## Matching a wanted lattice parameter a within crystals of space group P3 that contain oxygen

The task is to find which of 9 crystals of space group P3 that contain oxygen reaches a lattice parameter a of 6.386 Å ±0.060 Å. Candidates are run one by one with LDA in VASP 6.6.1. Candidates and their known mean atomic mass:

```
candidate    mean atomic mass (u)
TiSi3O8                      21.7
Cs3RbWSeO6                   70.3
Cs4WTeO6                     78.3
Cs4WSO6                      70.3
Cs4WSeO6                     74.2
Si3GeO8                      23.7
Si3SnO8                      27.6
Cs2Rb2WSeO6                  66.3
CsRb3WSeO6                   62.3
```

Going by past results for crystals of space group P3 that contain oxygen, those with a higher mean atomic mass mostly show a larger lattice parameter a, and the candidate is chosen accordingly.

The first candidate is Cs4WSeO6, with a lattice parameter a of 6.566 Å. Since the value is too high, the next candidate is Cs3RbWSeO6, whose mean atomic mass is lower (70.3 u). Result: 6.478 Å. A linear estimate from the last two points gives a mean atomic mass of about 66.2 u. Cs2Rb2WSeO6 (66.3 u) is nearest and gives 6.404 Å. This hits the target: Cs2Rb2WSeO6 at 6.404 Å, after three runs in total.